### Biaxial strain in the (111) plane as a route to a target density in RbAlO2 (Fd-3m)

This search looks for the biaxial strain in the (111) plane at which the density of RbAlO2 (Fd-3m) equals 3.630 g/cm³, to within 0.009 g/cm³. All runs are done with PET-OMAD-S in UPET 0.3.1. Only -1.6, -0.8, 0, +0.8 and +1.6 % are possible as settings for the runs.

The first setting is 0 %, and it gives 3.677 g/cm³. So far the result is too high. It is known that stretching a crystal usually lowers its density. This points to +0.8 % as the next setting, which gives 3.634 g/cm³. This is within the tolerance, and the search ends after two runs.